### Tuning the density of KNaNbSbO6 (F-43m) by biaxial strain in the (110) plane

At which biaxial strain in the (110) plane does the density of KNaNbSbO6 (F-43m) reach 4.883 g/cm³, within 0.010 g/cm³? Calculations with PET-OMAD-S in UPET 0.3.1 answer the question. Calculations are available only at -1.5, 0, +1.5 and +3 %.

Starting at 0 %, the result is 4.980 g/cm³.

So far the value is too high. It is known that stretching a crystal usually lowers its density, and this points to +3 % as the next setting. The calculation there gives 4.786 g/cm³.

A linear estimate from the two latest runs gives about +1.5 %. Running at +1.5 %, the closest available setting, yields 4.882 g/cm³.

That is close enough to the target of 4.883 g/cm³, and the search stops here.